We want to find the share of S replaced by Se at which AlWS4 (Cmmm) has a density of 5.96 g/cm³, give or take 0.07 g/cm³. The runs use SevenNet-l3i5 in SevenNet 0.13.0. The set of settings that can be run is fixed to 0, 25, 50, 75 and 100 %.

Running at 0 % first, we obtain 4.85 g/cm³.

With the first run at the end of the range already too low, every remaining candidate lies on one side. The workflow picks 50 % and obtains 5.70 g/cm³.

A linear estimate from the last two runs suggests 65 %. The nearest setting on offer is 75 %, and it gives 6.00 g/cm³.

This meets the target within the tolerance. The search took three runs in total.